The biaxial strain in the (100) plane at which ScGaInN3 (Cm) reaches the wanted in-plane stress

To find the biaxial strain in the (100) plane at which ScGaInN3 (Cm) has an in-plane stress of 4.1 GPa (within 0.4 GPa), I did a series of PET-OMAD-S runs with UPET 0.3.1. I should mention that I'm limited to -1.6, -0.8, +0.8 and +1.6 %, and runs at any other setting aren't possible.

Starting at -0.8 %, I obtained -1.9 GPa. Because more stretching needs more tensile stress, a value that is too low tells you which side of the range to search. I therefore went to +1.6 % and got 3.8 GPa. That falls within the tolerance, so no further runs were needed.